The question addressed was at which pressure the volume per atom of AlRh (CsCl type) attains 12.76 Å³, within 0.02 Å³. It was answered by AM05 calculations performed with VASP. Only the settings 0, 1.5, 3, 4.5 and 6 GPa can be used for the runs.

The first run, at 4.5 GPa, gave 12.83 Å³.

A value that is too high has been obtained up to this point. Since pressure lowers the volume per atom, the setting 6 GPa is selected next, and the result is 12.75 Å³. The target is reached at 6 GPa, with 12.75 Å³. The search was thus completed after two runs.